Among 11 crystals of space group P2/m that contain germanium, we look for one with an effective hole mass of 0.196 mₑ, within 0.030 mₑ, calculating the effective hole mass with PBEsol in GPAW for one candidate at a time. Earlier calculations give the minimum direct gap for every candidate, as summarised in the following table.

| candidate | minimum direct gap (eV) |
|---|---|
| GeSn3O8 | 0.96 |
| Si5Ge | 0.57 |
| TiGe3O8 | 1.28 |
| Hf2GeSnO8 | 1.89 |
| Ge3SnO8 | 1.15 |
| Ti3GeO8 | 1.59 |
| Hf3GeO8 | 2.43 |
| HfGe3O8 | 1.42 |
| HfGe4SnO8 | 1.56 |
| Mg4GeSnO8 | 3.11 |
| Si2GeSnO8 | 2.43 |

Among crystals of space group P2/m that contain germanium, a larger minimum direct gap has mostly gone together with a larger effective hole mass in earlier results. This trend guides which candidate we try next.

1. The first candidate is Si2GeSnO8, with an effective hole mass of 1.312 mₑ.
2. The result exceeds the target, which points to a smaller minimum direct gap. We therefore take Si5Ge (0.57 eV) and obtain 0.200 mₑ.

That result lies within the tolerance, which makes this crystal the one sought. The search took two runs in total.